# Searching among crystals that contain germanium for a wanted effective hole mass

Using GLLB-SC in GPAW, we calculate the effective hole mass of one candidate at a time, looking among 15 crystals that contain germanium for one that gives 1.664 mₑ within 0.070 mₑ. Before these calculations, the crystal structures had been relaxed with a different method, PBEsol. The following table collects the band gap of each candidate from earlier calculations.

```
candidate    structure  band gap (eV)
GeSnTeS            R3m           0.37
ZnGeO3             R-3           4.43
CdGePbS4           I-4           3.39
Ti4PdPt3Ge4      P-43m           1.24
MgGa2GeN4          I-4           3.45
Si5GeN8             Pm           6.32
Ge3Te2S             Cm           0.79
ZnTl2GeSe4       I-42m           1.08
MgCdGe2P4          I-4           2.35
Si4GeC5            I-4           2.62
Ge3SnO8           Immm           3.08
Ge2BiSbTe5          Cm           0.30
Si2Ge3Sn        C222_1           0.77
Si3GeO8           Pmmm           6.46
K2GeAs2           Ibam           2.05
```

Earlier results tell us something helpful about crystals that contain germanium: those with a larger band gap mostly have a larger effective hole mass. We let this guide the search.

1. Starting with Ti4PdPt3Ge4, we get an effective hole mass of 0.669 mₑ.
2. Since the value falls short, we look for a larger band gap. ZnGeO3 has 4.43 eV, and its result is 2.305 mₑ.
3. From a linear estimate through the last two points, the target lay near a band gap of 3.18 eV. The nearest candidate left was Ge3SnO8, with 3.08 eV. Its result was 1.705 mₑ.

This crystal matches the target closely enough, and the search is complete.